We look for a crystal with an ionisation energy of 5.1 eV, within 0.1 eV, among 14 films that contain sulfur. Candidates are calculated one at a time with r2SCAN, using VASP 6.6.1. The crystal structures had been relaxed with PBEsol before these calculations were run.

Previous calculations provide the band gap for all candidates, summarised here.

```json
[
  {"candidate": "Ca2ZrSnS6(010)", "crystal structure": "P2_1/c", "film": "3.5 Å", "band gap (eV)": 1.223},
  {"candidate": "CoSbS(001)", "crystal structure": "P2_13", "film": "11.5 Å", "band gap (eV)": 0.319},
  {"candidate": "Al2S3(0001)", "crystal structure": "R-3c", "film": "10.9 Å", "band gap (eV)": 1.763},
  {"candidate": "AgGaS2(110)", "crystal structure": "I-42d", "film": "4.0 Å", "band gap (eV)": 2.903},
  {"candidate": "Ir2SbAsS2(001)", "crystal structure": "P2_1", "film": "17.7 Å", "band gap (eV)": 0.613},
  {"candidate": "LiAlS2(11-20)", "crystal structure": "R3m", "film": "11.3 Å", "band gap (eV)": 2.666},
  {"candidate": "Mg2SeS(11-20)", "crystal structure": "R-3m", "film": "9.4 Å", "band gap (eV)": 1.662},
  {"candidate": "Mg3TeSeS(100)", "crystal structure": "Imm2", "film": "6.4 Å", "band gap (eV)": 2.683},
  {"candidate": "Pb3TeSeS(110)", "crystal structure": "I4mm", "film": "9.3 Å", "band gap (eV)": 0.905},
  {"candidate": "AlAgS2(110)", "crystal structure": "I-42d", "film": "9.9 Å", "band gap (eV)": 2.461},
  {"candidate": "Ge3TeSeS(010)", "crystal structure": "Cm", "film": "9.9 Å", "band gap (eV)": 0.730},
  {"candidate": "MgCdSeS(11-20)", "crystal structure": "–", "film": "8 Å, Se at the surface", "band gap (eV)": 2.550},
  {"candidate": "Zr3Sn3Te2S10(110)", "crystal structure": "–", "film": "8 Å, Te at the surface", "band gap (eV)": 0.498},
  {"candidate": "NaBiS2(010)", "crystal structure": "Fdd2", "film": "8.7 Å", "band gap (eV)": 1.139}
]
```

Earlier results for films that contain sulfur show that those with a larger band gap mostly have a higher ionisation energy. This guides the choice of candidates.

1. First, Mg3TeSeS(100) is calculated, giving 5.7 eV.
2. That is too high. A candidate with a smaller band gap is needed, so Mg2SeS(11-20) (1.662 eV) comes next and gives 5.1 eV.

With this result, the search for a crystal near 5.1 eV is complete.